Goal: a minimum direct gap of 2.59 eV for InCuO2 (P6_3/mmc), within 0.01 eV, by adjusting the strain along [0001] under uniaxial stress. Calculations: HSE06, VASP. I used structures that had already been relaxed with PBEsol. The only settings available for runs are 0, +1, +2 and +3 %.

I began with 0 % and got 2.65 eV. Since the starting setting was already an extreme one and the result was too high, I could only move in one direction. The next run, with +2 %, gives 2.53 eV. The linear estimate from the last two points is about +1.0 %. I ran the closest available setting, +1 %, and got 2.59 eV. That is within the tolerance, so the search ends here.